The task is to find, among 9 crystals of space group Pmm2 that contain silicon, a crystal whose density is 6.1 g/cm³ to within 0.2 g/cm³. I run PET-OMAD-S calculations in UPET for one candidate after another.

The following list shows the mean atomic mass of all candidates, which is available before the search begins.

```
candidate     mean atomic mass (u)
HfNbSiGe                      93.0
HfTi2VSi4                     54.7
Zr2WMoSi4Ge4                  72.1
ZrNbSiGe                      71.2
TiNbSiGe                      60.4
HfTa3Si4                     104.2
Si3Ge4Sn                      61.7
Si11Sn                        35.6
SiGe2Sn                       73.0
```

I choose the next candidate using a trend from earlier results: in crystals of space group Pmm2 that contain silicon, a higher mean atomic mass mostly comes with a higher density.

My first calculation is for TiNbSiGe, and it gives 6.4 g/cm³.

That is too high, so I turn to a crystal with a lower mean atomic mass: HfTi2VSi4, whose mean atomic mass is 54.7 u. It gives 6.1 g/cm³.

So this is the crystal the search was after, and I stop here.